We search 13 crystals of space group C2 for one with a minimum direct gap of 1.2 eV, within 0.1 eV, and calculate the minimum direct gap with PBEsol in Quantum ESPRESSO 7.5 for one candidate at a time.

The following table collects the volume per atom of the candidates from earlier calculations.

| candidate | volume per atom (Å³) |
|---|---|
| Ti2GeO6 | 17.030 |
| Zr3Si3N8 | 11.761 |
| Al2GaIn2P5 | 22.130 |
| Ti2SiO6 | 17.587 |
| Al2GaIn2As5 | 24.778 |
| Ge2CO6 | 11.138 |
| Li6HS2Br | 17.066 |
| K2Hg3Pb2S8 | 28.354 |
| K2Hg3Si2S8 | 25.040 |
| LiIn5Te8 | 33.880 |
| ScGaSi2O7 | 10.855 |
| Al2GaIn2Sb5 | 30.949 |
| Ti2CO6 | 13.423 |

The choice follows a trend from earlier results for crystals of space group C2: where the volume per atom is larger, the minimum direct gap is mostly smaller.

Our first calculation, for ScGaSi2O7, yields a minimum direct gap of 4.2 eV. To bring the value down, we take K2Hg3Pb2S8, a crystal with a larger volume per atom of 28.354 Å³. The result is 1.2 eV. This crystal meets the criterion, and the search closes.